This search covers 11 films with (11-20) faces and targets an electron affinity of 3.549 eV within 0.070 eV. The electron affinity is calculated for each candidate in turn, with HSE06 in VASP 6.6.1. All structures had been relaxed with PBE before these calculations.

For each candidate, the band gap is already known from earlier calculations:

\begin{tabular}{lrrr}
\hline
candidate & crystal structure & film & band gap (eV) \\
\hline
Mg2GeSe3(11-20) & P-3m1 & 7.9 Å & 1.9 \\
ScCuS2(11-20) & P3m1 & 5.6 Å & 2.0 \\
AlIn2As3(11-20) & P3m1 & 8.5 Å & 1.7 \\
GaIn2SbP2(11-20) & P3m1 & 4.3 Å & 2.2 \\
AlBSbAs(11-20) & R3m & 3.9 Å & 2.0 \\
MnCdS2(11-20) & R3m & 8.2 Å & 2.2 \\
YAl3N4(11-20) & P3m1 & 6.5 Å & 3.2 \\
BeTe(11-20) & wurtzite & 12.0 Å & 3.0 \\
In2AsP(11-20) & R3m & 6.4 Å & 1.2 \\
Al4C3(11-20) & R-3m & 8.4 Å & 1.7 \\
CsRbICl(11-20) & R3m & 10.2 Å & 4.5 \\
\hline
\end{tabular}

Among films with (11-20) faces, a larger band gap has mostly gone with a smaller electron affinity in earlier results. We use this to pick candidates.

We start with AlIn2As3(11-20), which gives 3.777 eV. To bring the value down, the search moves to a larger band gap and takes ScCuS2(11-20) (2.0 eV), which gives 3.602 eV. This crystal is the one we were looking for, and the search ends here after two runs.